**Search over share of Ga replaced by Zn for the maximum gap near the Fermi level of GaN (wurtzite)**

Goal: find the share of Ga replaced by Zn at which the maximum gap near the Fermi level of GaN (wurtzite) reaches 1.59 eV, within 0.01 eV. Calculated with PBE in Quantum ESPRESSO 7.5. We can compute at 0, 5.56, 12.5 and 25 % and at no other settings.

Run 1, at 25 %, gives 1.15 eV. Too low at the first run, which sat at the edge of the settings. So we can only go one way. The next run uses 5.56 %. Result: 1.62 eV. Bracketed between 5.56 % and 25 %. At 12.5 %: 1.59 eV. The result is within the tolerance. The search is finished after three runs.